## Searching crystals of three elements for a target formation energy

Among 8 crystals of three elements, we look for a crystal whose formation energy equals −0.81 eV/atom within 0.06 eV/atom. Each candidate is calculated in turn with PBEsol in Quantum ESPRESSO 7.5. Earlier calculations report the mean nearest-neighbour distance of all candidates, and the table below summarises these values.

| candidate | structure | mean nearest-neighbour distance (Å) |
|---|---|---|
| SrHfSe3 | cubic perovskite | 2.79 |
| Ca2IN | R-3m | 2.67 |
| Ga2Ge2O7 | C2/c | 1.76 |
| AlAgO2 | R3m | 1.87 |
| Li4WO4 | I4/m | 1.91 |
| Cu2AgBr3 | I-4m2 | 2.46 |
| Li2AlAg | F-43m | 2.70 |
| HfCo2Si2 | I4/mmm | 2.34 |

In earlier results for crystals of three elements, the formation energy is mostly higher where the mean nearest-neighbour distance is larger. This guides which candidate we examine next. The search begins with Li2AlAg, which yields −0.26 eV/atom. The value exceeds the target, and we choose HfCo2Si2, whose mean nearest-neighbour distance is smaller at 2.34 Å. It gives −0.82 eV/atom. This crystal therefore matches the target of −0.81 eV/atom, and the search stops after two runs.